## Search over thickness of a film with (001) faces for a set work function in SrSi2 (P4_332)

Calculations with revPBE, run in SIESTA, are used to find the thickness of a film with (001) faces at which SrSi2 (P4_332) has a work function of 3.112 eV to within 0.002 eV. The geometries used were relaxed with r2SCAN in advance. Runs can be performed only at 4.9, 6.5, 8.1 and 9.7 Å.

The search starts at 4.9 Å, which gives 2.839 eV.

Because the opening run sat at an extreme of the range and fell short, the search can move in one direction only. 8.1 Å is next and yields 3.112 eV.

The result is close enough to the target, and no further runs are needed.